At which share of Zn replaced by Mg does the band gap of Zn2SnO4 (spinel) reach 3.56 eV, within 0.07 eV? We answer this with calculations using HSE06@PBE in GPAW 26.7.0. All structures had first been relaxed with PBE. The properties were then calculated with another method. The available settings are 0, 25, 50, 75 and 100 %. Values between them cannot be run.

At 0 %, the first run gives 2.14 eV. The result of the first run, made at the edge of the range of settings, was below the target. This leaves settings on one side only. Of these, 25 % is run next, with the result 2.39 eV. The direction was right, but the step was too small. A run at 50 %, further in the same direction, gives 2.62 eV. That was a step in the right direction, though not far enough. At 75 %, further on, the result is 2.99 eV. The target is not yet reached, but the direction is correct. The next setting is 100 %, which gives 3.53 eV. The value is close enough to the target of 3.56 eV, so no further run is needed.